At what share of S replaced by Te does the volume per atom of NbAg3S4 (P-43m) reach 27.696 Å³, within 0.200 Å³? This is determined by calculations with r2SCAN in VASP 6.6.1. Runs may be made at 0, 25, 50 and 75 %. No other settings are possible.

Starting at 25 %, the result is 28.528 Å³. Since the result lies above the target and the direction is not yet known, a second run is made at 50 %, giving 29.998 Å³.

A linear estimate through the two latest runs gives about 11 %. The run at the nearest setting, 0 %, yields 27.576 Å³. This value meets the tolerance, and no further runs are needed.